## Matching a prescribed formation energy within a set of crystals that contain lead

The question here is which of 16 crystals that contain lead has a formation energy of -2.275 eV/atom, within 0.100 eV/atom. The formation energy is calculated for one candidate at a time with PBEsol in GPAW.

The mean atomic mass is already known for every candidate and is listed below.

```
candidate    structure  mean atomic mass (u)
NaSiPb        P6_3/mmc                    86
Pb2NCl           P-4m2                   116
HfSn2Pb3S9        Cmmm                    88
CaSn2PbO6        Fm-3m                    58
CaZrTiPbO6        Amm2                    48
Pb3SeS2           Immm                   127
Cs4HfPbCl12       R-3m                    75
ZnPbS2          I4/mcm                    84
Ba3Ru2PbO9       P-3m1                    64
SnPbO3            Pnma                    75
ZnCu2PbTe4        Aem2                   114
Ba3HfPb2O9        Amm2                    77
Si5PbC6             Cm                    35
InFePb            Ima2                   126
GePb3             C2/m                   174
ZnPbBi2         P4/mmm                   173
```

Earlier results for crystals that contain lead show that those with a higher mean atomic mass mostly have a higher formation energy. This guides the choice among the candidates.

First, GePb3 is calculated, giving a formation energy of 0.105 eV/atom.

Next comes Ba3HfPb2O9, chosen for its lower mean atomic mass of 77 u because the last result was too high, and it yields -2.314 eV/atom.

Since the result is close enough to the target of -2.275 eV/atom, this is the crystal sought, found after two runs.